This memo tracks a search over 15 crystals that contain tin. Target minimum direct gap: 1.872 eV, within 0.100 eV. Runs use LAK in VASP 6.6.1, one crystal at a time.

From earlier calculations, the formation energy of every candidate is known. It is listed below.

```
candidate	formation energy (eV/atom)
SnC7 (P-43m)	1.4134
SnSiO4 (Cmmm)	-2.2682
TiSnPb2O6 (P4/mmm)	-2.1885
Ti2SnPb3O9 (Pm)	-2.3629
SnPbO3 (cubic perovskite)	-1.7310
ZrGe2SnO6 (P4/mmm)	-1.7248
HfTiSn2O8 (C2/m)	-2.8284
CsSnF3 (R3c)	-2.7915
ZnSnP2 (P-4m2)	-0.3095
CaSnB2O6 (R-3)	-2.7145
GeSn2N4 (P2_1/m)	0.0474
K2GeSnO4 (C2)	-1.7807
GeSnC2 (P-4m2)	0.6173
HfSi2SnO8 (I-4m2)	-2.9776
SiGeSn2O8 (Imm2)	-2.0862
```

Earlier results for crystals that contain tin show that a higher formation energy mostly goes with a smaller minimum direct gap. This guides the choice. The first run is on TiSnPb2O6. It gives 2.388 eV. Too high, so we look for a higher formation energy. ZrGe2SnO6 has -1.7248 eV/atom. It gives 1.957 eV. This is the crystal that was looked for. The search ends after two runs.